## Searching point defects in crystals that contain indium for a wanted substitution energy

Among 14 point defects in crystals that contain indium, we want one whose substitution energy comes to 4.43 eV, within 0.20 eV. The calculations use PBE in VASP, one candidate at a time.

Here is the distance to the site's neighbours for each candidate, as found in earlier calculations:

| candidate | crystal structure | defect | mean distance to neighbours (Å) |
|---|---|---|---|
| Al3In3Sb4P2 | P3m1 | As-doped, cell of 36 atoms | 2.70 |
| AlInCu2O4 | C2/m | Ge-doped, cell of 32 atoms | 2.00 |
| ScZnInO4 | Imma | Ga-doped, cell of 28 atoms | 2.07 |
| InAgAu3 | P3m1 | Cd-doped, cell of 30 atoms | 3.09 |
| YScInN3 | Imm2 | Zn-doped, cell of 30 atoms | 2.41 |
| In | I-43m | Pb-doped, cell of 29 atoms | 3.66 |
| AlIn5Sb6 | Cm | Zn-doped, cell of 24 atoms | 2.69 |
| Al3InO6 | R3 | Mg-doped, cell of 40 atoms | 2.13 |
| In3SbAsN | P3m1 | Se-doped, cell of 24 atoms | 2.75 |
| AgInTe2 | R3m | Mg-doped, cell of 28 atoms | 2.82 |
| CrInH2O4 | Pm | Hg-doped, cell of 32 atoms | 2.35 |
| In2CO | P3m1 | Cl-doped, cell of 36 atoms | 2.72 |
| InAlN2 | Cm | Zn-doped, cell of 36 atoms | 2.08 |
| GaIn3O6 | R3 | Sn-doped, cell of 40 atoms | 2.15 |

For point defects in crystals that contain indium, a larger distance to the site's neighbours mostly goes with a lower substitution energy, as earlier results show. That helps us decide which candidate to try. First we calculate Zn-doped YScInN3 and get a substitution energy of 1.03 eV. That is too low, so next we try a crystal with a smaller distance to the site's neighbours: Ge-doped AlInCu2O4, whose distance to the site's neighbours is 2.00 Å. It gives 4.52 eV. This crystal meets the target of 4.43 eV, so no more candidates need to be checked. In total the search took two runs.